The question is which of 9 crystals that contain sulfur has a band gap of 1.178 eV, to within 0.100 eV. The band gap is calculated for one candidate at a time with PBEsol in ABINIT 10.8.3. The mean nearest-neighbour distance of each candidate is known from earlier calculations:

| candidate | structure | mean nearest-neighbour distance (Å) |
|---|---|---|
| Na2SO4 | Cmcm | 1.7266 |
| AgGaS2 | I-42d | 2.3441 |
| TiAg4Se2S2 | P-42_1m | 2.4365 |
| TaInS2 | P-6m2 | 2.5383 |
| Li8S3O | Pm-3m | 2.2394 |
| GeSO3 | P2_1/m | 1.6462 |
| SiSnS | P4/nmm | 2.6323 |
| MgZn2S3 | R3m | 2.3375 |
| CdHg2S3 | I-4m2 | 2.5331 |

The choice is steered by earlier results for crystals that contain sulfur, in which mean nearest-neighbour distance and band gap mostly move in opposite directions, a larger mean nearest-neighbour distance going with a smaller band gap. A first run on AgGaS2 returns a band gap of 0.926 eV. Too low. Moving to a smaller mean nearest-neighbour distance, we try Li8S3O (2.2394 Å), which gives 2.906 eV. A straight line through the last two results puts the target at a mean nearest-neighbour distance of about 2.3308 Å. Of those left, MgZn2S3 (2.3375 Å) is nearest, and it gives 2.311 eV. Search ended with nothing in range. To reach 1.178 eV, the crystal would need a mean nearest-neighbour distance somewhere between 2.3375 Å and 2.3441 Å, judging by the results so far and the rule we have followed. No untried candidate falls there. Best result: 0.926 eV, for AgGaS2.